The task is to find which of 9 crystals that contain indium has a shear modulus of 11 GPa, to within 2 GPa. Calculations with MACE-MPA-0 in MACE give the shear modulus of one candidate at a time. For each candidate, earlier calculations already provide the formation energy. The following table summarises these values.

| candidate | formation energy (eV/atom) |
|---|---|
| GaInBi2 (P3m1) | 0.03 |
| Al2Ga3InSb6 (P31m) | −0.16 |
| InB2P3 (Imm2) | −0.04 |
| InP (rock salt) | 0.00 |
| YScIn2O6 (P-3m1) | −2.62 |
| YAlInN3 (P2_1) | −0.98 |
| Ga3In5Ir4 (P-43m) | −0.19 |
| In2Ag8AuSb (Amm2) | −0.01 |
| AlGaInSb2As (Cm) | −0.20 |

Among crystals that contain indium, a higher formation energy mostly goes with a lower shear modulus, as earlier results show. The search uses this to pick candidates.

We begin with YScIn2O6 and obtain 55 GPa. That is too high, so the next candidate has a higher formation energy: AlGaInSb2As, at −0.20 eV/atom. It gives 24 GPa. The value lies above the target, and GaInBi2, with a higher formation energy of 0.03 eV/atom, comes next. The calculation yields 12 GPa. This matches the target of 11 GPa, and the search stops after three runs.